To find which of 9 crystals of two elements reaches a longitudinal speed of sound of 5.591 km/s within 0.100 km/s, we ran PBEsol calculations in the unnamed plane-wave code, one candidate at a time. The table below lists the volume per atom of each candidate, taken from earlier calculations.

| candidate | structure | volume per atom (Å³) |
|---|---|---|
| TaMo7 | P4/mmm | 15.58 |
| AlAg7 | Fm-3m | 16.47 |
| CuIr | WC type | 13.01 |
| LuAu | CsCl type | 21.04 |
| TiC | rock salt | 9.89 |
| BaLi5 | P6/mmm | 28.10 |
| NbTe2 | CdI2 type | 25.51 |
| TaIr5 | C2/m | 14.51 |
| AlPd | R-3m | 14.48 |

The choice followed earlier results for crystals of two elements, in which a larger volume per atom was mostly accompanied by a lower longitudinal speed of sound. The search began with LuAu. Its longitudinal speed of sound was 3.333 km/s. The result fell short of the target, so we went to TaIr5, whose volume per atom of 14.51 Å³ is smaller. It gave 5.405 km/s. A straight line through the last two results put the target at a volume per atom of about 13.92 Å³. The nearest remaining candidate was AlPd (14.48 Å³), which gave 5.549 km/s. So this was the crystal in question, found after three runs.